The biaxial strain in the (001) plane at which InWO4 (Cmmm) reaches a chosen mean nearest-neighbour distance

At which biaxial strain in the (001) plane does the mean nearest-neighbour distance of InWO4 (Cmmm) reach 2.004 Å, within 0.001 Å? Calculations with TPSS in VASP answer this. Only the settings 0, +1, +2 and +3 % are available for the runs, so the answer has to be one of these.

The first run, at 0 %, gives 1.998 Å. It is known that stretching a crystal usually moves its atoms apart. Since the value so far is too low, this points the search toward +2 %, and that setting gives 2.009 Å.

A straight line through the last two runs reaches the target at about +1.1 %. The nearest available setting is +1 %, which gives 2.003 Å. The search is therefore complete after three runs, with the result within the tolerance.